## Selecting from crystals of space group I-4m2 by minimum direct gap

Among 13 crystals of space group I-4m2, the search is for one with a minimum direct gap of 2.87 eV within 0.09 eV, using r2SCAN calculations in GPAW, one candidate at a time. For each candidate, the formation energy is already known from earlier calculations:

| candidate | formation energy (eV/atom) |
|---|---|
| Pb4TeSeS2 | -0.5920 |
| Zn2CdO3 | -1.4470 |
| AlIn2As3 | -0.4632 |
| AlB2PN2 | -0.6803 |
| YNbO4 | -3.3505 |
| Si2Sn | 0.1440 |
| Al2InSbP2 | -0.4266 |
| Al2BAsP2 | -0.3517 |
| AlGa2As2N | -0.2960 |
| TiBN2Cl | -1.0042 |
| In3As2P | -0.3891 |
| CaMgHN | -0.7042 |
| ScAl2InN4 | -1.0700 |

The choice draws on earlier results for crystals of space group I-4m2: those with a higher formation energy mostly show a smaller minimum direct gap.

For Pb4TeSeS2, the first candidate, the minimum direct gap comes out as 0.38 eV.

The value lies below the target, so the search turns to a lower formation energy and takes Zn2CdO3, at -1.4470 eV/atom. This gives 0.53 eV.

With the result too low, YNbO4 is chosen for its lower formation energy of -3.3505 eV/atom. It yields 2.84 eV.

With this result, the crystal sought has been found.